Screening crystals of space group P6_3/mmc by elastic constant C12

Candidates: 13 crystals of space group P6_3/mmc. Target elastic constant C12: 16.39 GPa, within 4.00 GPa. Method: LDA in SIESTA, one candidate at a time. The formation energy of every candidate is known from earlier calculations. It is listed below.

```
candidate  formation energy (eV/atom)
WS2                             -1.11
NaAuSe                          -0.47
LiTaO2                          -2.85
ScInSe3                         -1.01
MoSe2                           -0.69
InTe                            -0.17
BaInP                           -0.62
NaTaO2                          -2.69
CdSe                            -0.45
Na3Sb                           -0.48
WMoN2                           -0.92
Na3P                            -0.40
LiYO2                           -3.22
```

For crystals of space group P6_3/mmc, formation energy and elastic constant C12 tend to move in opposite directions. Earlier results show a higher formation energy mostly paired with a lower elastic constant C12. This steers the choice.

BaInP is calculated first. It gives 59.70 GPa. That is too high. The next candidate has a higher formation energy: InTe, at -0.17 eV/atom. It gives 20.38 GPa. This crystal meets the target of 16.39 GPa. The search stops.